**Dependence of the volume per atom of Na4SeS (P4/mmm) on biaxial strain in the (001) plane**

At which biaxial strain in the (001) plane does the volume per atom of Na4SeS (P4/mmm) equal 22.563 Å³, within 0.060 Å³? The question is answered by LDA calculations in CP2K 2026.2. Results may be obtained at -2, -1, 0, +1 and +2 %, but not at intermediate or other settings.

The search begins at 0 %, where the result is 23.218 Å³. At this stage the result was too high. It is known that stretching a crystal usually gives it more volume. Accordingly, the search moved to -1 %, where the calculated value was 22.909 Å³. The straight line through the two most recent points crosses the target at about -2.1 %. A run at -2 %, the nearest available setting, gives 22.598 Å³. As this is within the tolerance of the target value, no further runs were made. The search required three runs.